Goal: find among 11 crystals of space group C2/m that contain oxygen a crystal whose Debye temperature is 728.5 K, within 20.0 K. Each candidate was calculated separately with PBE in VASP 6.6.1. The volume per atom of each candidate was already known from earlier calculations and is listed below.

| candidate | volume per atom (Å³) |
|---|---|
| AlGaCu2O4 | 10.85 |
| Al2Ga2SiO8 | 10.21 |
| Mg4ZrSiO8 | 11.03 |
| Mg3Zn2O5 | 9.83 |
| NaMnO2 | 11.36 |
| ZnSiO3 | 9.84 |
| Sr4MgZnB4O12 | 11.78 |
| InCu7O4 | 14.80 |
| Na2LiRh3O6 | 10.73 |
| Mg4SiSnO8 | 10.92 |
| Hf2In2O7 | 15.53 |

Earlier results had shown that, for crystals of space group C2/m that contain oxygen, the volume per atom and Debye temperature mostly move in opposite directions, a larger volume per atom going with a lower Debye temperature. This informed the choice.

The first candidate was Mg4ZrSiO8, and its Debye temperature came out as 667.5 K. The result fell short of the target, so we went to Al2Ga2SiO8, whose volume per atom of 10.21 Å³ is smaller. It gave 719.7 K. It was within the tolerance, so this crystal was the one sought and the search stopped.